## Screening films with (010) faces by ionisation energy

One candidate at a time, calculations with r2SCAN in VASP 6.6.1 determine the ionisation energy until one of 12 films with (010) faces gives 4.41 eV within 0.07 eV. Earlier calculations give the mean nearest-neighbour distance of each candidate, as the following table lists.

| candidate | crystal structure | film | mean nearest-neighbour distance (Å) |
|---|---|---|---|
| ZnBeHgTe3(010) | Cm | 4.3 Å | 2.474 |
| PbSnS2(010) | Amm2 | 6.2 Å | 2.543 |
| Pb5Se2S3(010) | Immm | 12.2 Å | 2.773 |
| GaIn2SbAs2(010) | Cm | 4.3 Å | 2.516 |
| Al2GaBi3(010) | Imm2 | 20.2 Å | 2.748 |
| Si2N2O(010) | Cmc2_1 | 11.1 Å | 1.646 |
| MgCd2S3(010) | Imm2 | 6.1 Å | 2.456 |
| ScInN2(010) | Pmc2_1 | 12.2 Å | 2.085 |
| BeCd4Te3Se2(010) | Cm | 8.7 Å | 2.534 |
| AlIn2SbP2(010) | Imm2 | 8.6 Å | 2.518 |
| GaAlSb2(010) | Pmc2_1 | 22.5 Å | 2.651 |
| Ge2SiN4(010) | P2_1/m | 7.6 Å | 1.735 |

For films with (010) faces, earlier results link a larger mean nearest-neighbour distance to a lower ionisation energy in most cases. The choice of the next candidate follows this trend.

Starting with BeCd4Te3Se2(010), the search obtains 5.78 eV.

Too high. A candidate with a larger mean nearest-neighbour distance follows, namely Al2GaBi3(010) at 2.748 Å, and yields 4.37 eV.

With this match, the search concludes after two runs.